## Which of the crystals of space group C2/c has the formation energy we want

Here we have 11 crystals of space group C2/c, and we want the one whose formation energy is −0.8138 eV/atom, within 0.0900 eV/atom. We'll compute formation energy candidate by candidate with r2SCAN in VASP 6.6.1. From earlier calculations we already know the mean nearest-neighbour distance for every candidate. The table lists them.

| candidate | mean nearest-neighbour distance (Å) |
|---|---|
| NaCaBO3 | 1.728 |
| MgTi2ZnO6 | 1.855 |
| HfPt2SnS8 | 2.429 |
| K2As4S7 | 2.386 |
| NaMgAlS3 | 2.334 |
| CaSn2O5 | 2.010 |
| CaPb2O5 | 2.107 |
| Na3BS3 | 2.243 |
| CaGe2O5 | 1.842 |
| Sc2Al2InN5 | 2.097 |
| K2P4S7 | 2.268 |

For crystals of space group C2/c, a larger mean nearest-neighbour distance has mostly gone with a higher formation energy in earlier results, so that's a useful guide here. We start with MgTi2ZnO6, and its formation energy comes out at −2.8807 eV/atom. Too low. Next is HfPt2SnS8, whose mean nearest-neighbour distance is larger at 2.429 Å, and it gives −0.7643 eV/atom. This crystal fits, and the search ends after two runs.